Finding the share of Sc replaced by In that gives CuScO2 (R-3m) the lattice parameter a we want

Which share of Sc replaced by In gives CuScO2 (R-3m) a lattice parameter a of 5.74 Å, to within 0.01 Å? We find out by calculating with PBEsol in VASP. The settings we can actually compute are 0, 33.3, 66.7 and 100 %, and that is the full list.

We start at 33.3 % and get 5.62 Å. We're below the target, but with a single run we can't tell which direction helps. So we run at 0 % and get 5.55 Å. A straight line through the last two runs hits the target at about 90 %. The nearest setting we can use is 100 %, and it gives 5.73 Å. This one lands close enough to 5.74 Å, inside the tolerance, and the search ends.